## Which of the films that contain lithium has the wanted band gap

Which of 12 films that contain lithium has a band gap of 3.046 eV, within 0.090 eV? The band gap is calculated for one candidate at a time, with PBEsol in GPAW. The table below gives the mean nearest-neighbour distance for each candidate. The values come from earlier calculations.

| candidate | crystal structure | film | mean nearest-neighbour distance (Å) |
|---|---|---|---|
| LiC6(10-10) | P6/mmm | 14.9 Å | 1.5240 |
| LiGaS2(010) | Pna2_1 | 3.9 Å | 2.2363 |
| LiGa3(111) | Cu3Au type | 7.0 Å | 2.8385 |
| LiAsSe2(110) | C2/m | 5.4 Å | 2.4459 |
| Li2AlCuAs2(11-20) | R3m | 4.1 Å | 2.4319 |
| LiScAg2(110) | – | 10 Å, Li at the surface | 2.7981 |
| Na3LiS4(11-20) | P-6m2 | 10.8 Å | 2.4212 |
| Li2LuBiS4(010) | C2/m | 7.7 Å | 2.4659 |
| Li2AgGe(110) | Heusler | 4.4 Å | 2.6578 |
| Li2AlAuAs2(11-20) | R3m | 4.3 Å | 2.5031 |
| Li3Sc2(11-20) | – | 8 Å, Sc at the surface | 2.9838 |
| NaLi5P2(11-20) | P3m1 | 8.6 Å | 2.5025 |

Earlier results for films that contain lithium show that a larger mean nearest-neighbour distance mostly goes with a smaller band gap. We use this to choose.

1. The first candidate is Li3Sc2(11-20). Its band gap comes out as 0.000 eV.
2. The result is below the target. We pick a crystal with a smaller mean nearest-neighbour distance. This is LiGaS2(010), at 2.2363 Å. It gives 3.107 eV.

This is the crystal we were looking for.